### Matching a wanted change in volume per atom for Hf2GeSnO8 (Immm) by adjusting the pressure

For Hf2GeSnO8 (Immm), which pressure brings the change in volume per atom to −2.3 %, within 0.2 %? Each trial is a PBEsol calculation in the unnamed code. The available settings are 2.5, 5, 7.5 and 10 GPa. There are no runs at any other setting.

At 7.5 GPa, the result is −3.3 %.
Too low, and one run alone gives no direction. At 10 GPa the result is −4.2 %.
Draw a straight line through the last two points: it hits the target near 4.7 GPa. We take 5 GPa, the closest setting, and get −2.2 %.
Inside the tolerance. The search finishes after three runs.